We have 15 crystals that contain carbon and want the one with a formation energy of −1.26 eV/atom, allowing 0.07 eV/atom. The formation energy is calculated with LDA in SIESTA for one candidate at a time. For each candidate, the volume per atom is known from earlier calculations, as shown in the table.

| candidate | volume per atom (Å³) |
|---|---|
| Nb3WC4 (Pm-3m) | 10.671 |
| GePb2C2 (R3m) | 18.179 |
| NbAlSiC (P-3m1) | 13.256 |
| TaVC2 (P2/m) | 9.766 |
| TaC (P6_3/mmc) | 12.631 |
| HfTa2MoC4 (R3m) | 10.820 |
| MgSnCS (R3m) | 20.027 |
| ZrTiC2 (P4/mmm) | 11.243 |
| SiSnC2 (R3m) | 12.963 |
| Si3Ge2C3 (Fmm2) | 13.072 |
| Hf3W2C5 (I-4m2) | 14.008 |
| Ti2Ta2CN3 (Cm) | 11.584 |
| V4CN3 (Cmmm) | 8.423 |
| NbVBC (R3m) | 10.192 |
| Mo3P2C (R32) | 12.694 |

Earlier results tell us something useful here: among crystals that contain carbon, the formation energy is mostly higher when the volume per atom is larger. The choice of candidates follows this trend.

First we calculate GePb2C2 and obtain 0.86 eV/atom. The value is too high, so we choose V4CN3, which has a smaller volume per atom of 8.423 Å³. The calculation gives −1.37 eV/atom. A linear estimate gives a volume per atom of about 8.904 Å³ for the target. The nearest remaining candidate is TaVC2 (9.766 Å³), which gives −0.62 eV/atom. The search ends here without a hit. The rule that guided it, combined with what we computed, points to a volume per atom somewhere from 8.423 Å³ to 9.766 Å³. There is no untried candidate in that interval, so we stop. For the record, the closest result was the one for V4CN3, at −1.37 eV/atom.